The question addressed here is at which biaxial strain in the (001) plane the density of MnInPd2 (Heusler) comes to 9.77 g/cm³, allowing a deviation of 0.01 g/cm³. Calculations with r2SCAN, run in the unnamed code, are used to answer it. Because runs are possible only at 0, +1, +2 and +3 %, any setting outside this list lies beyond what the data set can address.

A first calculation at 0 % returns 9.81 g/cm³. The value so far was too high, and since stretching a crystal usually lowers its density, the search moved to +2 %, which gave 9.73 g/cm³. A linear estimate from the last two runs places the target near +1.0 %, so the next run is made at the nearest available setting, +1 %. It yields 9.78 g/cm³. This is within the tolerance of the target, so the search ended here after three runs.